# Searching crystals that contain molybdenum for a target c-axis product of resistivity and mean free path

The search covers 10 crystals that contain molybdenum and seeks a c-axis product of resistivity and mean free path of 31.566 ×10⁻¹⁶ Ω m², within 0.800 ×10⁻¹⁶ Ω m², using PBEsol in GPAW 26.7.0 for one candidate after another.

The table below lists the Fermi velocity for each candidate, taken from earlier calculations.

```
candidate  structure  mean Fermi velocity (×10⁵ m/s)
NbMo2         I4/mmm                             7.6
AlCo2Mo       P4/mmm                             3.8
Cu2RuMo       P4/mmm                             3.5
TaWMo           P3m1                             7.5
TiAlWMo         P4mm                             2.9
AlWMo           I4mm                             3.5
MoSiC2         P-4m2                             4.0
NbMo2          P-3m1                             7.6
TaMoCS          P3m1                             5.2
VMo2          I4/mmm                             6.9
```

Among crystals that contain molybdenum, a higher Fermi velocity mostly goes with a smaller c-axis product of resistivity and mean free path, according to earlier results. The search uses this to choose candidates. The first result, for Cu2RuMo, is 26.296 ×10⁻¹⁶ Ω m². That is too low, so the next candidate has a lower Fermi velocity: TiAlWMo, with a Fermi velocity of 2.9 ×10⁵ m/s. It gives 31.768 ×10⁻¹⁶ Ω m². The crystal therefore fits the target, which ends the search.